We wanted to find the biaxial strain in the (0001) plane at which WMoTe3Se (P3m1) had a minimum direct gap of 0.71 eV, give or take 0.01 eV. For that we ran rev-vdW-DF2 in VASP 6.6.1. Only the settings -3, -2, -1 and 0 % are admissible for the calculations.

At -3 %, the starting point, the calculation gave 0.94 eV. That first run, at the outermost setting, gave a value that was too high. Nothing lay past it, so we went the other way to -1 %, and the result was 0.80 eV. We drew a straight line through the last two points, which hit the target near +0.3 %. We ran at 0 %, the closest setting we had, and got 0.70 eV. That landed within the tolerance, which ended the search.